Searching crystals of space group R-3m that contain carbon for a target elastic constant C44

The question is which of 16 crystals of space group R-3m that contain carbon has an elastic constant C44 of 92 GPa, within 6 GPa. I calculated candidates one at a time using PET-OMAD-S in UPET 0.3.1.

The table below gives the formation energy of each candidate, taken from earlier calculations.

```
candidate  formation energy (eV/atom)
Hf4TaC5                        -0.975
Nb5Al2C3                       -0.591
Nb5CN4                         -1.089
Ta2CS                          -0.752
Hf4VC5                         -0.875
V2AlC                          -0.533
HfTaC2                         -0.912
HfTa4C5                        -0.781
Zr3Hf2C5                       -0.964
Zn4C3                           1.159
TiAlC2                         -0.156
ZrHf4C5                        -0.995
Hf5CN4                         -1.786
Hf2BC                          -0.698
Hf3Nb2CN4                      -1.546
Nb4VC5                         -0.584
```

For crystals of space group R-3m that contain carbon, earlier results point to a pattern: a higher formation energy usually comes with a lower elastic constant C44. That is what I went by here.

1. The search starts at Hf2BC, whose elastic constant C44 is 158 GPa.
2. Above the target, so I went to a higher formation energy. TiAlC2 (-0.156 eV/atom) gives 89 GPa.

This is the crystal I was looking for, so the search ends here.